### Finding the strain along a shortest lattice vector under uniaxial stress that gives Sb4Te4SeS (single layer) its desired film height

The aim here is to find the strain along a shortest lattice vector under uniaxial stress at which Sb4Te4SeS (single layer) attains a film height of 7.38 Å, to within 0.01 Å. The answer comes from calculations with r2SCAN, run in VASP. Within this study, a crystal can be computed at -2, -1, 0, +1 and +2 % only.

An initial run is made at +1 %, and it gives 7.34 Å. Too low, then, though one run cannot tell which way to adjust. A second run at +2 % produces 7.27 Å. A straight line through the last two runs reaches the target at about +0.4 %. The nearest available setting is 0 %, which gives 7.38 Å. That is close enough to the target of 7.38 Å, so the search stops after three runs.